Question: at which biaxial strain in the (111) plane does the volume per atom of AlPt3 (Cu3Au type) reach 14.2 Å³, within 0.1 Å³? Calculations with MEAM in LAMMPS 22 Jul 2025 are used to find out. Runs can be done only at -2, -1, 0, +1 and +2 %.

First run at 0 %: 14.5 Å³. Stretching a crystal usually gives it more volume. With the value too high, that points to -1 % as the next setting. Result: 14.4 Å³. On a linear estimate the target lies at about -3.0 %. The closest setting that can be run is -2 %: 14.2 Å³. Close enough to 14.2 Å³. Stopped after three runs.